# Finding the biaxial strain in the (001) plane that gives Ga2CuAgSe4 (I-4) a target mean nearest-neighbour distance

Problem: find the biaxial strain in the (001) plane for which the mean nearest-neighbour distance of Ga2CuAgSe4 (I-4) is 2.4812 Å, within 0.0020 Å. Method: calculations with PBE, carried out in VASP 6.6.1. Runs are possible at -2, -1, 0, +1 and +2 % and at no other setting.

The first run, at -2 %, gives 2.4637 Å. It is known that stretching a crystal usually moves its atoms apart. Since the value so far is too low, this points the search toward 0 %, and that setting gives 2.4808 Å. No more runs are needed, since this result is within the tolerance of the target.